The question was which of 10 films with (100) faces would give a work function of 4.55 eV, with a tolerance of 0.07 eV. Candidates were calculated one after the other with WC in SIESTA 5.4.2. For each candidate, the mean nearest-neighbour distance was available from previous calculations. These values are listed here.

```
candidate	crystal structure	film	mean nearest-neighbour distance (Å)
TiSi(100)	Cmmm	9.1 Å	2.6227
Nb5Re2Mo3(100)	–	8 Å, Re at the surface	2.6536
PdS2(100)	Pbca	8.3 Å	2.1592
In5Bi3P2(100)	–	12 Å, P at the surface	2.8282
InBi(100)	–	12 Å, Bi at the surface	3.1514
NiGe(100)	Pnma	7.9 Å	2.3687
Zn3Hg3Br2F10(100)	–	10 Å, Br at the surface	2.1167
MgPb(100)	–	11 Å, Mg at the surface	3.1580
CaBe2Ge2(100)	P4/nmm	3.9 Å	2.3972
In5Bi3Sb2(100)	–	12 Å, Sb at the surface	3.0792
```

Earlier results for films with (100) faces showed that those with a larger mean nearest-neighbour distance mostly had a smaller work function, and this guided the choice of candidates.

The search began with In5Bi3Sb2(100). Its work function was calculated as 4.06 eV. The value fell short of the target, so the search turned to a crystal with a smaller mean nearest-neighbour distance, In5Bi3P2(100) at 2.8282 Å. The result was 4.14 eV. The result was below the target, and we moved to a smaller mean nearest-neighbour distance with TiSi(100) (2.6227 Å), which gave 3.67 eV. TiSi(100) did not follow the rule of thumb, and its result ended further from the target. The mean nearest-neighbour distance therefore did not fully decide the outcome, and we carried on. With the result too low, we chose Zn3Hg3Br2F10(100), whose mean nearest-neighbour distance of 2.1167 Å was smaller. Its calculation gave 5.46 eV. Drawing a straight line through the last two results gave a mean nearest-neighbour distance of about 2.3739 Å for the target. We chose NiGe(100), whose mean nearest-neighbour distance of 2.3687 Å was nearest among those left, and obtained 4.55 eV. With this result close enough to 4.55 eV, the search among the crystals was complete.